Which shear strain between [100] and [010] gives In4Ni7Au (P2/m) a mean nearest-neighbour distance of 2.587 Å, within 0.001 Å? Runs with SevenNet-l3i5 in SevenNet are used to find it. Runs are available only at 0, +1.5, +3 and +4.5 %.

The first run, at +1.5 %, gives 2.595 Å. This is above the target. A second run at +3 % is needed to see the trend. It gives 2.591 Å.

The last two runs, joined by a straight line, point to about +4.5 %. The next run is at +4.5 %, the nearest setting. It gives 2.587 Å. With 2.587 Å at +4.5 %, the search ends. It needed three runs.